At which pressure does Pt2SiGe (Pmn2_1) have a lattice parameter c of 5.875 Å, within 0.009 Å? To find out, we run PBE calculations in VASP at several settings. Calculations are available only at 0, 5, 10 and 20 GPa, so the answer has to be chosen from among these settings.

We begin at 0 GPa and obtain 6.058 Å. The result up to now is too high. It is known that pressure usually shortens the lattice parameters, so the setting should be changed in that sense, and we therefore try 10 GPa, obtaining 5.955 Å. Taking the last two runs as points on a straight line puts the target at roughly 17.8 GPa. Running at 20 GPa, as near to that as the settings allow, gives 5.879 Å. The result agrees with 5.875 Å to within the tolerance, and no further runs are needed.